# How the biaxial strain in the (010) plane was adjusted to set the strain normal to the plane of Al4Ga4PN7 (Cm)

In this example we wanted to know at which biaxial strain in the (010) plane the strain normal to the plane of Al4Ga4PN7 (Cm) reached -1.548 %, within 0.200 %. We answered this with MACE-MPA-0+D3(BJ) calculations in MACE. We could only run calculations at -2.4, -1.2, +1.2 and +2.4 %, so we limited the search to these settings.

At +1.2 %, the first calculation gave -0.749 %. At this point the value was too high. We knew that a crystal that is stretched in a plane usually gets thinner across it, so we chose +2.4 % as the next setting, on the side that this pointed to. It gave -1.414 %. This met the target of -1.548 % within the tolerance, so we stopped.